The task: find the pressure at which ZnCdO2 (P3m1) has a density of 6.937 g/cm³, to within 0.040 g/cm³. Each run is an LDA calculation in SIESTA. The choice is limited to 0, 5, 10 and 20 GPa, the only settings at which runs can be made.

The search begins at 0 GPa, which gives 6.490 g/cm³.

Because pressure raises the density, a value that is too low points to 5 GPa. That run gives 6.722 g/cm³.

A linear estimate from the last two runs points to about 9.6 GPa, so we run at 10 GPa, the closest setting, and get 6.933 g/cm³.

This is within the tolerance, so the search stops here.